This search looks for the pressure that brings the volume per atom of TiSi2GeO8 (P-1) to 8.74 Å³, with a tolerance of 0.03 Å³, using PBEsol calculations run in CP2K. Only the settings 0, 4, 8, 12 and 16 GPa were available for the runs.

A first calculation at 12 GPa gives a value of 8.60 Å³.

With the value too low, the choice of the next setting follows from the fact that pressure lowers the volume per atom. Accordingly, 8 GPa is tried next, and it yields 8.72 Å³.

Since this matches the target of 8.74 Å³ within the tolerance, no further runs are needed.